Which of 12 point defects in crystals that contain molybdenum has a change in volume per atom of -0.612 %, within 0.100 %? The change in volume per atom is calculated for one candidate at a time with PBE+D3(BJ) in GPAW 26.7.0. The distance to the site's neighbours of each candidate has been calculated before. The table that follows reports these results.

| candidate | crystal structure | defect | mean distance to neighbours (Å) |
|---|---|---|---|
| MoSnSe2S2 | P3m1 | Sb-doped, cell of 24 atoms | 2.76 |
| TaMoSe3S | P3m1 | 16.7% Cl, +1% biaxial strain in the (0001) plane | 2.54 |
| ZrMoTeS3 | P3m1 | Ta-doped, cell of 24 atoms | 2.44 |
| W3MoS8 | Pmm2 | Sb-doped, cell of 24 atoms | 2.77 |
| WMoSe3S | P3m1 | Sb-doped, cell of 24 atoms | 2.75 |
| VMoS4 | P-3m1 | 4.17% P | 2.36 |
| W2Mo2Se3S5 | P3m1 | Cl-doped, cell of 36 atoms | 2.51 |
| Mo4Se7S | P3m1 | 8.33% Nb | 2.56 |
| TaMoSe2S2 | P-6m2 | As-doped, cell of 24 atoms | 2.54 |
| WMoTe2S2 | Pm | 12.5% Sb | 2.72 |
| WMo3Te8 | Pm | 6.25% Sb | 2.79 |
| MoSe2 | P6_3/mmc | Fe-doped, −3% biaxial strain in the (0001) plane, cell of 24 atoms | 2.45 |

In earlier results for point defects in crystals that contain molybdenum, the distance to the site's neighbours and the change in volume per atom mostly rise together, so a larger distance to the site's neighbours points to a larger change in volume per atom. This rule informs the choice.

A first calculation for Mo4Se7S with 8.33% Nb gives a change in volume per atom of 0.241 %. The result exceeds the target. We therefore turn to Fe-doped MoSe2, whose distance to the site's neighbours of 2.45 Å is smaller. Its value is -0.297 %. A linear estimate gives a distance to the site's neighbours of about 2.39 Å for the target. Of the candidates left, VMoS4 with 4.17% P lies closest, at 2.36 Å. It gives -0.582 %. The tolerance is satisfied. The search ends with this crystal.